TaW4 (C2/m): biaxial strain in the (001) plane required for a given strain normal to the plane

The question was at which biaxial strain in the (001) plane the strain normal to the plane of TaW4 (C2/m) would be -2.0 %, with a tolerance of 0.2 %. It was answered by runs with PET-OMat-S in UPET. Only the settings -2.4, -1.2, +1.2 and +2.4 % were open to calculation.

At -2.4 %, the starting point, the result was 2.7 %. The value so far was too high. Since a crystal that is stretched in a plane usually gets thinner across it, the next run used +1.2 %, which gave -1.1 %. A straight line through the last two runs reached the target at about +2.1 %. The nearest available setting, +2.4 %, gave -2.1 %. This was within the tolerance, and the search ended.